The strain along [0001] under uniaxial stress giving a transverse strain of -0.08 % ± 0.02 % for FeSbO3 (R3m) is sought. Runs are made with r2SCAN in VASP. Calculations can be carried out at -1.5, -0.75, +0.75 and +1.5 % and at no other settings.

Run 1, at -0.75 %: 0.09 %.

The value so far is too high. Since a crystal that is stretched in one direction usually shrinks across it, the next setting was taken on the side this indicates: +0.75 %, which gave -0.09 %.

This falls within the tolerance, so no further settings were tried.